Which of 13 crystals of 5 elements has a band gap of 1.21 eV, to within 0.10 eV? To answer this, candidates are calculated one after another with PBE, using GPAW.

The table below records the mean nearest-neighbour distance of the candidates, taken from earlier calculations.

```
candidate              mean nearest-neighbour distance (Å)
NaScAg2AsP (P321)                                   2.6866
TiWMoSnS8 (P-1)                                     2.4362
BaNaZrBiO6 (F-43m)                                  2.2634
CaZrTiPbO6 (I-4)                                    2.1095
AlGa2InSb2As2 (Cm)                                  2.5683
BaCNClO (P2_1/m)                                    1.9252
Sc2Ta2Al3GaSi4 (C2)                                 2.6785
ZrHfSi4Sn2O16 (P-4m2)                               1.7316
BaSrCuTeO2 (P4mm)                                   2.5018
BaTeCNCl (P2_1/m)                                   2.0878
Cs2GaTlI3F3 (R3m)                                   2.7900
Zn3GeTeSe2S (Pm)                                    2.4825
BaMgCdTeO6 (F-43m)                                  2.1324
```

For crystals of 5 elements, a larger mean nearest-neighbour distance has mostly been accompanied by a smaller band gap in earlier results. This relation is used to direct the search. The search started from Sc2Ta2Al3GaSi4, for which the calculated band gap is 0.00 eV. The result lies below the target. Accordingly, TiWMoSnS8 was selected, whose mean nearest-neighbour distance of 2.4362 Å is smaller. Its calculation yielded 0.00 eV. Since the value falls short of the target, the next candidate was chosen with a smaller mean nearest-neighbour distance. This is BaNaZrBiO6, at 2.2634 Å, and the result was 1.22 eV. This crystal meets the requirement, and the search is accordingly closed.